Search among crystals of four elements for a given Young's modulus

Target: a Young's modulus of 173.59 GPa, within 10.00 GPa, among 13 crystals of four elements. Each candidate is calculated in turn with PET-OMAD-S in UPET. The candidates and their mean nearest-neighbour distance, taken from earlier calculations:

| candidate | mean nearest-neighbour distance (Å) |
|---|---|
| YAlInN3 (C2/m) | 2.14 |
| Nb2MoCN2 (P3m1) | 2.15 |
| Sr3Ca3Zn2Au2 (Amm2) | 3.08 |
| Zn2Si2As3P (C2) | 2.32 |
| Li2NbBiO6 (R-3) | 1.97 |
| Nb6WP5C2 (P3m1) | 2.40 |
| Na8Mg3InPb4 (P-6m2) | 3.14 |
| InAg2IN2 (I-4m2) | 2.33 |
| Y3Ga2InN6 (P3m1) | 2.09 |
| ZrTaV2N4 (R-3m) | 2.12 |
| Sc2Zn2CdPd (Amm2) | 2.71 |
| Y4MgZnSe8 (F-43m) | 2.61 |
| Ta2NbCN2 (Amm2) | 2.10 |

Previous results for crystals of four elements indicate that a larger mean nearest-neighbour distance mostly comes with a lower Young's modulus. Candidates were chosen with this in mind.

1. The search starts with Sr3Ca3Zn2Au2, for which a Young's modulus of 35.74 GPa is obtained.
2. The result is too low, so a crystal with a smaller mean nearest-neighbour distance is taken next: Y4MgZnSe8, with 2.61 Å. It gives 51.68 GPa.
3. Since the last value falls short of the target, a candidate with a smaller mean nearest-neighbour distance is chosen. Nb2MoCN2 (2.15 Å) gives 175.76 GPa.

This crystal meets the target. The search was completed in three runs.